Here the aim was an elastic constant C44 of 73 GPa, within 6 GPa, among 11 crystals of space group P4/mmm that contain carbon. Each candidate was calculated in turn at the MACE-MPA-0 level in MACE. Values of the formation energy from earlier calculations are available for all candidates and are collected in the table below.

```
candidate,formation energy (eV/atom)
TiTaC2,-0.8211
TaNbV2C4,-0.5006
ZrTaSiC,-0.2419
TiNbSiC,-0.1530
TiCo6AgC2,-0.0232
MgTi6AlC2,-0.4767
Mn2ReSnC,0.0667
Zr2CO,-1.7720
ZrTaC2,-0.7819
NbSiCN,-0.0410
HfTaC2,-0.8714
```

Among crystals of space group P4/mmm that contain carbon, a higher formation energy has mostly gone with a lower elastic constant C44 in earlier results. The search was guided by this relation.

1. With TiTaC2 as the first candidate, the elastic constant C44 is 201 GPa.
2. Being too high, the value calls for a higher formation energy. For Mn2ReSnC, with 0.0667 eV/atom, the result is 47 GPa.
3. Following the linear estimate of about -0.0832 eV/atom for the formation energy, the next candidate was NbSiCN (-0.0410 eV/atom), which yields 43 GPa.
4. Moving away from the target, the result of NbSiCN shows that the formation energy is not the only relevant factor. We continued with further candidates. Being too low, the value calls for a lower formation energy. For ZrTaSiC, with -0.2419 eV/atom, the result is 64 GPa.
5. From the last two results, a straight line meets the target at a formation energy of roughly -0.3280 eV/atom. Among those left, MgTi6AlC2 is nearest with -0.4767 eV/atom, and its result is 74 GPa.

Accordingly, this is the crystal being sought, found after five runs.